**Search among films that contain arsenic for a given ionisation energy**

Sought: which of 10 films that contain arsenic has an ionisation energy of 5.017 eV, within 0.030 eV. The ionisation energy is calculated with PBE in VASP 6.6.1, one candidate at a time.

Values of mean nearest-neighbour distance from earlier calculations are given for each candidate in the table below.

| candidate | crystal structure | film | mean nearest-neighbour distance (Å) |
|---|---|---|---|
| GaIn2As2P(100) | I-4m2 | 4.2 Å | 2.4904 |
| AlGaBiAs(11-20) | R3m | 10.8 Å | 2.5548 |
| Al2GaAs3(100) | – | 8 Å, As at the surface | 2.4628 |
| AlGa2As3(010) | Imm2 | 6.1 Å | 2.4742 |
| Al3Ga2As2P3(11-20) | R3m | 4.0 Å | 2.3420 |
| Al2AsP(11-20) | R3m | 13.9 Å | 2.3896 |
| AlInSbAs(110) | P222_1 | 4.4 Å | 2.5523 |
| Al4SbAs3(11-20) | R3m | 10.4 Å | 2.4920 |
| Cd2Si2SbAs3(11-20) | – | 8 Å, Sb at the surface | 2.4494 |
| Al3GaSb3As(11-20) | R3m | 4.3 Å | 2.5628 |

The choice was guided by earlier results for films that contain arsenic: where the mean nearest-neighbour distance is larger, the ionisation energy is mostly lower.

1. Al2GaAs3(100) is calculated first. Its ionisation energy comes out as 5.239 eV.
2. Since the last value exceeds the target, a candidate with a larger mean nearest-neighbour distance is chosen. Al4SbAs3(11-20) (2.4920 Å) gives 5.025 eV.

The target of 5.017 eV is met by this crystal. The search is complete after two runs.